Calculations with PBE+D3(BJ) in VASP are used to determine the biaxial strain in the (0001) plane at which the maximum zone-centre phonon frequency without LO shift of Bi2Se3 (R-3m) equals 171.67 cm⁻¹, within 0.50 cm⁻¹. Runs can be performed at 0, +1, +2 and +3 %, and at no other setting.

The search starts at 0 %, with a result of 178.51 cm⁻¹. The first run used the extreme setting at one end of the available range, and its value was already too high. Only settings on one side of it could therefore bring the value down, and the next run used +2 %, which gave 171.58 cm⁻¹. This is within the tolerance, and the search was stopped after two runs. By interpolation between the runs, the value 171.67 cm⁻¹ corresponds to about +1.97 %.